## Which biaxial strain in its plane puts the band gap of In3Se2S (single layer) where we want it

We want the biaxial strain in its plane at which In3Se2S (single layer) has a band gap of 1.35 eV, give or take 0.01 eV. The runs below use PBEsol+D3(BJ) in GPAW. The crystal structures were relaxed beforehand with r2SCAN, not with the method used for these values. For this one, runs can be done at 0, +0.5, +1 and +1.5 % and nowhere in between.

The run at 0 % is the starting point, and it yields 1.54 eV.

Too high on the first try, and that try was already at one end of the range. So the remaining candidates all lie on one side, and the next run uses +0.5 %, giving 1.45 eV.

Fitting a straight line to the last two runs suggests +1.06 %. The closest setting on offer is +1 %, and the result is 1.36 eV.

That is within the tolerance, so the search stops here.